The aim here is to find the biaxial strain in the (0001) plane that gives Ga3InTeSe3 (P3m1) a maximum zone-centre phonon frequency without LO shift of 289 cm⁻¹, within 1 cm⁻¹. All runs use PBE+D3(BJ), in GPAW. The calculations cover only the settings -1.5, -0.75, 0, +0.75 and +1.5 %.

At −0.75 %, the first run gives 299 cm⁻¹.

This is too high. One run does not show which way to go. So a second run is made at +0.75 %. It gives 293 cm⁻¹.

By a linear estimate from the last two runs, the target lies at about +1.75 %. The next run is at +1.5 %, the closest setting. It gives 289 cm⁻¹.

This lies close enough to the target of 289 cm⁻¹. The search stops after three runs.